We search 8 crystals of space group R-3m for a band gap of 1.86 eV. The tolerance is 0.06 eV. Candidates are calculated one after the other with HSE06@PBE in GPAW. The structures come from an earlier relaxation with PBE.

The mean atomic mass is known for every candidate. It is listed below.

| candidate | mean atomic mass (u) |
|---|---|
| Ag2BrCl | 82.8 |
| Hf5GeN8 | 76.9 |
| Ba2HgB2O6 | 53.9 |
| RbKSn2O3 | 58.6 |
| YGaN2 | 46.7 |
| NaBiSe2 | 97.5 |
| B6P | 13.7 |
| Cs4NbBiCl12 | 69.9 |

Earlier results for crystals of space group R-3m show that a higher mean atomic mass mostly goes with a smaller band gap. This guides the choice.

We start with YGaN2. It gives 2.72 eV. Too high, so a crystal with a higher mean atomic mass is tried: Hf5GeN8, at 76.9 u, which gives 1.61 eV. A linear estimate from the last two results points to a mean atomic mass near 70.1 u. The closest remaining candidate is Cs4NbBiCl12 (69.9 u). Its result is 1.88 eV. The tolerance is met. The search is complete after three runs.